A wanted band gap among crystals of four elements

Among 16 crystals of four elements, we seek one whose band gap is 1.563 eV, to within 0.100 eV. Runs in GPAW with r2SCAN give the band gap candidate by candidate. Already known for each candidate is the mean atomic mass, listed here:

```
candidate             mean atomic mass (u)
CaZrNi2Sb2 (R3m)                        82
Sn4SeSO6 (R3m)                          57
Ga2AgAsSe2 (I-4m2)                      80
Si3Ge5Sn2C10 (C2)                       40
CuAgPdBi (F-43m)                       122
ZrHf2NbO8 (C222)                        56
Ta4V6SiPb (P-3m1)                      105
BaNa3LuSe4 (P-43m)                      77
Zn3TlAs2P (P-6m2)                       83
ZrNb3Si2C6 (P3m1)                       42
Co3NiRuSi10 (Imm2)                      41
KAsCO (R3m)                             36
Ba3CaRu2Se9 (P-3m1)                     91
Sc2GaInS6 (P-6m2)                       47
Cd12TeSeS10 (P1)                        78
ScZn4InO7 (P6_3/mmc)                    41
```

Among crystals of four elements, earlier results show that a higher mean atomic mass mostly goes with a smaller band gap. This guides the choice.

For Co3NiRuSi10, the first candidate, the calculation gives 0.000 eV. Since the value is too low, we choose KAsCO, whose mean atomic mass is lower at 36 u. Its result is 3.295 eV. The value is too high. Next comes Si3Ge5Sn2C10, with a higher mean atomic mass of 40 u, and it gives 1.553 eV. The value falls within the tolerance, which makes this the crystal the search looks for.